## Dependence of the band gap of MoTe2 (single layer) on biaxial strain in its plane

A series of PBE calculations with GPAW was used to identify the biaxial strain in its plane at which the band gap of MoTe2 (single layer) comes to 1.04 eV, within 0.01 eV. Calculations are available only at the following settings: -1, -0.5, 0, +0.5 and +1 %.

We began at -1 %, which yields 1.17 eV. A value above the target at the limiting setting restricted the search to the settings on the opposite side. Accordingly, 0 % was chosen for the second run, and it gave 1.08 eV. From a linear estimate based on the last two runs, the target should be reached near +0.44 %. The run at +0.5 %, the nearest available setting, gives 1.04 eV. This agrees with the target of 1.04 eV within the tolerance, and the search ends after three runs.